# Search over biaxial strain in its plane for a wanted maximum zone-centre phonon frequency without LO shift of GeTeSe (single layer)

Calculations with PBEsol in GPAW were used to find the biaxial strain in its plane at which GeTeSe (single layer) has a maximum zone-centre phonon frequency without LO shift of 243 cm⁻¹, within 1 cm⁻¹. The answer has to be looked for among -1, -0.5, 0, +0.5 and +1 %, since runs are possible at these settings only.

A value of 251 cm⁻¹ was obtained from the first run, at 0 %. Too high a value was obtained, and one run does not show which way to go. A second run at −1 % gave 259 cm⁻¹. From a straight line through the last two runs, the target is expected at about +1.00 %. The closest available setting is +1 %, and it gave 244 cm⁻¹. The target of 243 cm⁻¹ is met within the tolerance, so no further runs were needed.

Below, each of the runs is listed in the order in which it was done.

| strain (%) | max. phonon at Γ, no LO shift (cm⁻¹) |
|---|---|
| 0 | 251 |
| −1 | 259 |
| 1 | 244 |